We search 14 oxygen vacancies for a defect formation energy of 3.79 eV, within 0.10 eV. Each candidate is calculated in turn with PBEsol in VASP. The following table lists the maximum shift of a host atom of the candidates. All values come from earlier calculations.

| candidate | crystal structure | defect | max. shift of a host atom (Å) |
|---|---|---|---|
| KTaO3 | cubic perovskite | O vacancy, cell of 34 atoms | 0.13 |
| GaAgO2 | R-3m | O vacancy, cell of 27 atoms | 0.57 |
| AlGaIn2O6 | Cm | O vacancy (site 3 of 6), cell of 29 atoms | 0.13 |
| MgGeO3 | C2/m | O vacancy (next to 3 Ge and 1 Mg), cell of 29 atoms | 1.14 |
| Ba3Ti2TaO9 | P4/mmm | O vacancy (site 2 of 4), cell of 29 atoms | 0.09 |
| SnSiO4 | Cmmm | O vacancy (next to 2 Si), +1.5% biaxial strain in the (001) plane, cell of 23 atoms | 0.85 |
| Si3SnO8 | Immm | O vacancy (site 2 of 3), cell of 35 atoms | 0.82 |
| BaO2 | I4/mmm | O vacancy, cell of 23 atoms | 0.44 |
| AgReO4 | I4_1/a | O vacancy, cell of 23 atoms | 1.45 |
| CaSbAsO6 | P312 | O vacancy, cell of 26 atoms | 0.43 |
| ReW2O9 | Cmmm | O vacancy (site 2 of 4), cell of 23 atoms | 0.36 |
| ScAlMgO4 | R3m | O vacancy (next to 1 Mg and 3 Sc), cell of 27 atoms | 0.20 |
| MgZnSn2O6 | R3 | O vacancy (site 1 of 2), cell of 39 atoms | 0.26 |
| YTaO4 | I-4m2 | O vacancy (next to 1 Ta and 2 Y), cell of 29 atoms | 0.11 |

For oxygen vacancies, a larger maximum shift of a host atom mostly goes with a lower defect formation energy. The search uses this trend to pick candidates. We start with the O vacancy in ScAlMgO4. The calculated defect formation energy is 6.59 eV. The value exceeds the target. A larger maximum shift of a host atom is called for. The O vacancy in Si3SnO8 has 0.82 Å and gives 3.86 eV. This crystal meets the target of 3.79 eV. No more candidates need testing.